Finding a crystal with a chosen transverse speed of sound among crystals that contain oxygen

This section searches 11 crystals that contain oxygen for a transverse speed of sound of 4.2 km/s, with a tolerance of 0.1 km/s. The transverse speed of sound is calculated for each candidate in turn, with PBEsol in GPAW.

The candidates and their volume per atom, as found in earlier calculations, are as follows.

| candidate | structure | volume per atom (Å³) |
|---|---|---|
| Cu3AgO2 | R-3m | 13.83 |
| SiGe2SnO8 | Imm2 | 9.74 |
| NaYSO | Pmm2 | 22.32 |
| ZrTiO4 | R-3m | 9.95 |
| TiGeO3 | cubic perovskite | 11.34 |
| ZrHfO4 | R-3m | 10.73 |
| ZrGe2SnO8 | C222 | 12.30 |
| SnSO | P2_13 | 15.58 |
| CaAlSbO | P6_3mc | 21.21 |
| ScInO3 | P3m1 | 11.64 |
| ScTaO4 | Cmmm | 11.82 |

Among crystals that contain oxygen, a larger volume per atom has mostly gone with a lower transverse speed of sound in earlier results, and the search uses this as a guide.

The first candidate is CaAlSbO, with a transverse speed of sound of 2.9 km/s.

The value falls short of the target. Next is SnSO, which has a smaller volume per atom (15.58 Å³), and it gives 1.9 km/s.

With SnSO, the value moved the wrong way despite the rule of thumb, showing that the volume per atom alone does not decide the outcome. The search continues from here. Since the value is too low, the search turns to a smaller volume per atom, choosing SiGe2SnO8 (9.74 Å³). It gives 4.6 km/s.

By a linear estimate from the last two results, the target lies near a volume per atom of 10.61 Å³. The closest remaining candidate is ZrHfO4 (10.73 Å³), which gives 3.7 km/s.

A straight line through the last two results puts the target at a volume per atom of about 10.18 Å³. Among the crystals left, ZrTiO4 comes nearest, at 9.95 Å³, and gives 4.2 km/s.

This is the crystal the search was looking for, found after five runs.